# Finding the shear strain between [110] and [001] at which AlNi (CsCl type) reaches a given mean nearest-neighbour distance

Consider AlNi (CsCl type). Calculations with MEAM in LAMMPS are used to find the shear strain between [110] and [001] at which its mean nearest-neighbour distance equals 2.4372 Å, to within 0.0030 Å. Only the settings 0, +1.5, +3 and +4.5 % are open to calculation, so the search proceeds over this list alone.

The first run, at +3 %, gives 2.4564 Å. We are above the target and do not yet know the direction to move in, so we calculate at +1.5 % as well and get 2.4740 Å. A linear estimate from the last two points puts the target at roughly +4.6 %, so the next run is at +4.5 %, the nearest setting we can use. It yields 2.4388 Å. This is within the tolerance of the target, so the search ends here.